Screening crystals of space group P-3m1 for a target value of density

Which of 13 crystals of space group P-3m1 has a density of 7.6 g/cm³, within 0.2 g/cm³? Calculations with PBE in VASP 6.6.1 answer this, one candidate at a time.

What is known in advance is the mean atomic mass of each candidate, set out below.

```
candidate  mean atomic mass (u)
Ga2As5                    73.44
Zn3In4O                   83.93
Sc2SnSe5                  75.43
Cd2HgTe3                 134.70
Hf4Si                    148.41
Ga2Cl3                    49.16
Na2SrO2                   33.12
Nb5N                      79.76
B2N                       11.88
Hf2SeS3                   88.69
Zn2Pb                    112.65
LiPr3N2                   76.28
C3N2                      12.81
```

For crystals of space group P-3m1, earlier results suggest a simple guide: a higher mean atomic mass usually comes with a higher density. The choice of candidates follows this rule.

For the first candidate, C3N2, the density is found to be 3.7 g/cm³. Being too low, this points towards a higher mean atomic mass. The candidate Ga2As5, with a mean atomic mass of 73.44 u, gives 4.9 g/cm³. This is too low, so a crystal with a higher mean atomic mass comes next: Zn2Pb, whose mean atomic mass is 112.65 u. It gives 8.4 g/cm³. A straight line through the last two results puts the target at a mean atomic mass of about 103.69 u. Of the candidates left, Hf2SeS3 comes nearest, with 88.69 u, and it gives 7.5 g/cm³. The value lies within the tolerance, so this is the crystal the search was meant to find.